# A search among crystals that contain nitrogen for a crystal with a given mean nearest-neighbour distance

The task is to find, among 9 crystals that contain nitrogen, a crystal with a mean nearest-neighbour distance of 2.08 Å to within 0.01 Å. Each candidate is calculated in turn with PBE in VASP 6.6.1. The mean atomic mass is already known for every candidate and is listed in the table below.

| candidate | structure | mean atomic mass (u) |
|---|---|---|
| Sc3AlGa2N6 | C2/m | 32 |
| ZrMo2N3 | C2/m | 54 |
| Sc2GaN3 | P6_3/mmc | 34 |
| ScAlN2 | R3m | 25 |
| ScAl2GaN4 | P2/m | 28 |
| Hf2Ti3N5 | R-3m | 57 |
| Nb4CS2N | P-3m1 | 58 |
| Hf2CN | R-3m | 96 |
| In3AsN2 | P3m1 | 75 |

For crystals that contain nitrogen, earlier results indicate that the mean nearest-neighbour distance is mostly larger where the mean atomic mass is higher, and the search made use of this.

1. For the first candidate, ScAlN2, the calculation gives 1.96 Å.
2. With the result too low, the search moves to ZrMo2N3, whose mean atomic mass of 54 u is higher, and obtains 2.16 Å.
3. From the last two results, a linear estimate suggests a mean atomic mass of about 42 u. Among the remaining crystals, Sc2GaN3 (34 u) lies nearest and gives 2.10 Å.
4. The straight line through the last two points reaches the target at a mean atomic mass near 27 u, and ScAl2GaN4, whose mean atomic mass of 28 u is closest among those left, yields 2.08 Å.

Since this result lies within the tolerance, the crystal is the one sought, and no further candidates were needed.